**A screen of crystals of space group P-3m1 for a given minimum direct gap**

We look for a minimum direct gap of 0.74 eV, within 0.10 eV, among 10 crystals of space group P-3m1. Each candidate is calculated separately. The method is LDA, the program FLEUR. We did not relax the structures again. They had been relaxed with r2SCAN+D3(BJ) before. For each candidate we already know the mean atomic mass:

```
candidate   mean atomic mass (u)
TiSn3Se4S4                  70.7
ZrSn3Se4S4                  74.3
BS                          21.4
Bi2Sb4Te9                  136.9
BSe                         44.9
Ga2TeSe                     86.5
BTe                         69.2
ZrPt3S8                     77.7
GeSn3Se8                    88.4
ZrHfS4                      66.3
```

We choose the next candidate with a rule from earlier results. For crystals of space group P-3m1, the minimum direct gap is mostly smaller when the mean atomic mass is higher.

1. Our first choice is ZrHfS4. The calculated minimum direct gap is 1.40 eV.
2. Too high. We need a higher mean atomic mass, so we take GeSn3Se8 (88.4 u). It gives 0.33 eV.
3. A linear estimate through the two most recent results gives a mean atomic mass of about 79.9 u. Of the candidates still available, ZrPt3S8 lies nearest at 77.7 u, and its result is 0.77 eV.

With this crystal the search is complete.